Screening crystals that contain titanium for a given effective hole mass

Among 8 crystals that contain titanium, we look for one with an effective hole mass of 0.38 mₑ, within 0.04 mₑ. Each candidate is calculated in turn with rVV10 in the unnamed code. Earlier calculations give the band gap of each candidate:

| candidate | band gap (eV) |
|---|---|
| ZrTiSe2S4 (Pm) | 0.34 |
| TiSn3Se3S5 (P3m1) | 0.30 |
| HfTi2Ge3O9 (P4mm) | 1.54 |
| Hf3TiS8 (P-3m1) | 0.42 |
| ZrTiSe3S3 (Pm) | 0.42 |
| TiSnPb2O6 (P4mm) | 1.14 |
| Ca2TiSnO6 (P4mm) | 2.04 |
| HfTi2GeO8 (Pmm2) | 1.86 |

The choice of candidate follows a pattern seen earlier for crystals that contain titanium. Where the band gap is larger, the effective hole mass is mostly larger as well.

For TiSn3Se3S5, calculated first, the result is 0.21 mₑ. Since the value falls short of the target, ZrTiSe3S3 follows, with a larger band gap of 0.42 eV. It yields 0.50 mₑ. A straight line through the last two results puts the target at a band gap of about 0.37 eV. Of the remaining candidates, ZrTiSe2S4 comes nearest, with 0.34 eV, and it gives 0.40 mₑ. With a value this close to the target of 0.38 mₑ, this crystal is the answer, found after three runs.